## Which of the crystals that contain nitrogen has the wanted shear modulus

Among 11 crystals that contain nitrogen, which one has a shear modulus of 104.64 GPa (within 6.00 GPa)? We compute candidates singly with MACE-MPA-0 in MACE 0.3.16.

We start from the formation energy of the candidates, which earlier calculations provide and the following table shows.

| candidate | structure | formation energy (eV/atom) |
|---|---|---|
| Al3In2As4N | Cm | -0.34 |
| HfMo3N4 | P2/m | -0.59 |
| VCrMo2N4 | P-6m2 | -0.56 |
| TiMoN2 | Pmm2 | -0.94 |
| TaNb5N6 | P-62m | -1.09 |
| AlB3P2N2 | R3m | -0.51 |
| AlGa2N3 | Cmc2_1 | -0.85 |
| ScIn2N3 | Cc | -0.53 |
| ZrRuN2 | P4/mmm | -0.64 |
| CaLi4N2 | I4_1/amd | -0.53 |
| ZrHfTi2N4 | Cm | -1.74 |

For crystals that contain nitrogen, earlier results link a higher formation energy mostly to a lower shear modulus. We pick candidates with this in mind. We start with CaLi4N2, which gives 35.55 GPa. Too low, so we turn to a lower formation energy and pick TiMoN2 (-0.94 eV/atom). The result is 147.70 GPa. Fitting a straight line to the last two results places the target at a formation energy of about -0.78 eV/atom. AlGa2N3, at -0.85 eV/atom, is the closest of those left, and its result is 103.23 GPa. The result satisfies the target 104.64 GPa, so the search ends here. It takes three runs.